Searching among crystals of three elements for a crystal with a chosen density

Among 10 crystals of three elements, one with a density of 9.458 g/cm³ within 0.400 g/cm³ is sought. The calculations use MACE-MPA-0 in MACE, one candidate at a time.

The table gives the known mean atomic mass of every candidate.

| candidate | structure | mean atomic mass (u) |
|---|---|---|
| Hf2TaN | Cmmm | 138 |
| WSiSn | Cmcm | 110 |
| Al3SbAs2 | I-4m2 | 59 |
| Co3Cu2Pd | P3m1 | 68 |
| CuAg5Sn2 | Pmm2 | 105 |
| NaYO2 | I4_1/amd | 36 |
| Si3P2N2 | Pm | 25 |
| Lu4Ti3O12 | R-3 | 54 |
| VWN2 | P-3m1 | 66 |
| Pt2SiGe | P4mm | 123 |

The choice of candidates draws on earlier results for crystals of three elements, in which those with a higher mean atomic mass mostly show a higher density. The first candidate is Lu4Ti3O12, with a density of 8.010 g/cm³. The value lies below the target. A candidate with a higher mean atomic mass is needed. Co3Cu2Pd, at 68 u, gives 9.322 g/cm³. This crystal is the one that was looked for, and the search ends here.